This search looks for the biaxial strain in the (11-20) plane that brings the mean nearest-neighbour distance of CoNiPd (P3m1) to 2.4888 Å within 0.0030 Å, using VASP 6.6.1 with PBE. You can choose from -3, -2, -1 and 0 %. Other settings cannot be run.

Running at 0 % first, we obtain 2.5078 Å.
The result so far is too high. Since stretching a crystal usually moves its atoms apart, the next run moves to −2 %, which gives 2.4727 Å.
Going by a straight line through the two latest results, the target should be at roughly −1.1 %. So we take −1 %, the nearest available, and obtain 2.4908 Å.
That is close enough to 2.4888 Å, and the search ends after three runs.